Matching a target formation energy within crystals that contain molybdenum

Using PBE in Quantum ESPRESSO, we compute the formation energy of 10 crystals that contain molybdenum one by one until a candidate reaches -0.32 eV/atom within 0.07 eV/atom.

Earlier calculations provide the volume per atom of each candidate, listed in the following table.

```
candidate,structure,volume per atom (Å³)
NbW2Mo,P4mm,16.460
Ti2Mo2CN3,P3m1,10.094
Na2ReMoO6,R-3,11.689
W3MoN4,P3m1,11.862
Ta2NbMoC4,R3m,11.008
WMoSiC,Pmm2,12.994
CrMoN2,R-3m,9.563
NiMoSi2,Pmn2_1,12.835
CoMoSi,P-62m,12.672
Li2TiMoO6,R3,10.369
```

We select candidates using earlier results for crystals that contain molybdenum, in which a larger volume per atom mostly accompanies a higher formation energy.

1. For CoMoSi, the first candidate, the calculation gives -0.41 eV/atom.
2. To bring the value up, we move to WMoSiC, which has a larger volume per atom (12.994 Å³). Its result is 0.02 eV/atom.
3. A smaller volume per atom should lower the result, so we calculate NiMoSi2, with 12.835 Å³, and find -0.32 eV/atom.

With this result inside the tolerance, the search identifies this crystal and concludes after three runs.